Take 9 crystals of space group Cmme. We look for a longitudinal speed of sound of 3.5 km/s, with a tolerance of 0.2 km/s. We calculate one crystal after another with PBEsol in VASP 6.6.1. First, the known values. Earlier calculations give each candidate's mean nearest-neighbour distance, as listed here.

\begin{tabular}{lr}
\hline
candidate & mean nearest-neighbour distance (Å) \\
\hline
LiAuO & 1.8921 \\
Mg3AsP & 2.6050 \\
CuAuO & 1.9020 \\
WMoSi4 & 2.5895 \\
Mg3SbAs & 2.7064 \\
Al2CoCu & 2.4815 \\
NaAuO & 2.0610 \\
NaAgAu2O2 & 2.0403 \\
NbMo & 2.7102 \\
\hline
\end{tabular}

Earlier results give us a hint for crystals of space group Cmme. Those with a larger mean nearest-neighbour distance mostly have a higher longitudinal speed of sound as well. We let this guide the choice. The first candidate is Al2CoCu. Its longitudinal speed of sound comes out at 6.9 km/s. That is too high. So we want a crystal whose mean nearest-neighbour distance is smaller. We take LiAuO, with a mean nearest-neighbour distance of 1.8921 Å. It gives 3.1 km/s. Draw a straight line through the last two results. It puts the target at a mean nearest-neighbour distance of about 1.9541 Å. Of the crystals left, CuAuO comes nearest, at 1.9020 Å. It gives 3.5 km/s. This is close enough to 3.5 km/s. So this crystal is the one we wanted.